I want the band gap of TiO2 (I4_1/amd) to come to 1.99 eV, within 0.01 eV, and I search for the strain along [100] under uniaxial stress that achieves this with LDA (VWN) calculations in FLEUR. I took crystal structures that had already been relaxed with r2SCAN. You can choose among -0.75, 0, +0.75 and +1.5 %, since these are the settings at which runs can be done.

I start at 0 % and get 2.03 eV.
Since the result is too high and one run shows no direction, I add a run at +0.75 %. It gives 2.01 eV.
A straight line through the last two runs reaches the target at about +1.50 %. The nearest setting available is +1.5 %, and it gives 1.98 eV.
Close enough: the search finishes here, after three runs in total.